Using MACE-MPA-0 in MACE, the share of Zn replaced by Mg was adjusted from run to run to bring the bulk modulus of ZnO (rock salt) to 173.6 GPa, within 2.0 GPa. The available settings are limited to 0, 25, 50, 75 and 100 %.

The search begins at 50 %, which yields 165.2 GPa. The result is under the target, but one run alone gives no direction. At 0 %, the value is 182.6 GPa. Drawing a straight line through the last two results puts the target near 26 %. At 25 %, the nearest setting available, the value is 173.6 GPa. This is within the tolerance of the target, so the search ends here.